**Which biaxial strain in the (110) plane gives GaAs (zinc blende) the wanted density**

I looked for the biaxial strain in the (110) plane that gives GaAs (zinc blende) a density of 4.949 g/cm³, allowing 0.010 g/cm³ either way. The calculations use GFN1-xTB in tblite. The available runs cover -1, 0, +1 and +2 % and nothing in between.

At +2 % the result is 4.852 g/cm³. At this point the value was too low, and it is known that stretching a crystal usually lowers its density. Following that, I tried +1 %, which gave 4.920 g/cm³. The value moved toward the target but not enough, so I try 0 %, further along. It gives 4.986 g/cm³. I found no setting that works. 0 % and +1 % are neighbouring settings, and the target of 4.949 g/cm³ lies between their results, but neither result is within the tolerance. The closer one is +1 %, at 4.920 g/cm³. A straight line between the two results reaches the target at about +0.6 %.